Using PBE in VASP, I searched for the biaxial strain in the (001) plane at which Cu2SnS3 (Cc) has a density of 4.65 g/cm³, to within 0.01 g/cm³. The available runs cover -3, -2, -1 and 0 % and nothing in between.

At 0 % the result is 4.59 g/cm³. At this point the value was too low, and it is known that stretching a crystal usually lowers its density. Following that, I tried -2 %, which gave 4.71 g/cm³.

A straight line through the last two runs reaches the target at about -1.0 %. The nearest setting available is -1 %, which gives 4.65 g/cm³. This lies close enough to the target of 4.65 g/cm³, and I stopped after three runs.